There are 9 crystals of space group I-42d that contain selenium to choose from. We want one whose lattice parameter a is 5.7676 Å, to within 0.0200 Å. The lattice parameter a is calculated for each candidate in turn, with UPET at the PET-MAD-S 1.6+D3(BJ) level.

Each candidate comes with a known mean atomic mass, shown here.

| candidate | mean atomic mass (u) |
|---|---|
| AlCuSe2 | 62.1 |
| GaAgSe2 | 83.9 |
| GeSe2 | 76.9 |
| SiSe2 | 62.0 |
| AlAgSe2 | 73.2 |
| CuBSe2 | 58.1 |
| GaCuSe2 | 72.8 |
| InAgSe2 | 95.2 |
| InCuSe2 | 84.1 |

Earlier results for crystals of space group I-42d that contain selenium show a trend. Those with a higher mean atomic mass mostly have a larger lattice parameter a. We use this to guide the choice. Candidate 1 is CuBSe2. It gives 5.2763 Å. The value falls short. InCuSe2 has a higher mean atomic mass, namely 84.1 u. We calculate it and get 5.7664 Å. This crystal matches the target within the tolerance. The search is done.